Target: a mean nearest-neighbour distance of 2.5960 Å, tolerance 0.0200 Å, among 16 crystals that contain selenium. The calculations use PET-MAD-S 1.6+D3(BJ) in UPET and treat one candidate at a time. The following list shows the mean atomic mass, known for all candidates.

```json
[
  {"candidate": "HfSe2", "structure": "Pa-3", "mean atomic mass (u)": 112.1},
  {"candidate": "Mg2Zn2SeS3", "structure": "R3m", "mean atomic mass (u)": 44.3},
  {"candidate": "Sb2Se3", "structure": "R-3m", "mean atomic mass (u)": 96.1},
  {"candidate": "MoTeSe", "structure": "C2/m", "mean atomic mass (u)": 100.8},
  {"candidate": "AlIn3Se4", "structure": "P1", "mean atomic mass (u)": 85.9},
  {"candidate": "ZnIn4CdSe8", "structure": "C2", "mean atomic mass (u)": 90.6},
  {"candidate": "Zr2HfSe6", "structure": "R-3", "mean atomic mass (u)": 92.8},
  {"candidate": "HfSeS", "structure": "P2/m", "mean atomic mass (u)": 96.5},
  {"candidate": "ZnCdSe2", "structure": "R3m", "mean atomic mass (u)": 83.9},
  {"candidate": "BiSb3Te3Se3", "structure": "Pm", "mean atomic mass (u)": 119.4},
  {"candidate": "Mo2TeSe3", "structure": "Imm2", "mean atomic mass (u)": 92.7},
  {"candidate": "Sb4Se3S3", "structure": "Pm", "mean atomic mass (u)": 82.0},
  {"candidate": "Ga2TeSe", "structure": "P-6m2", "mean atomic mass (u)": 86.5},
  {"candidate": "WMoSe3S", "structure": "Pmn2_1", "mean atomic mass (u)": 91.5},
  {"candidate": "BiSb2AsTe5Se", "structure": "Cm", "mean atomic mass (u)": 124.4},
  {"candidate": "Zn2Cd2SeS3", "structure": "Pmm2", "mean atomic mass (u)": 66.3}
]
```

In crystals that contain selenium, a higher mean atomic mass usually comes with a larger mean nearest-neighbour distance, according to earlier results. The search relies on this.

The candidate BiSb3Te3Se3 goes first and gives 2.9017 Å. Since the value is too high, we choose Sb4Se3S3, whose mean atomic mass is lower at 82.0 u. Its result is 2.5752 Å. A linear estimate points to a mean atomic mass of roughly 84.4 u. The closest remaining candidate is ZnCdSe2, with 83.9 u. It yields 2.4906 Å. The rule of thumb fails for ZnCdSe2, whose result lies further from the target. Other factors than the mean atomic mass matter too. Since the value is too low, we choose HfSeS, whose mean atomic mass is higher at 96.5 u. Its result is 2.5823 Å. The value falls within the tolerance, which makes this the crystal the search looks for.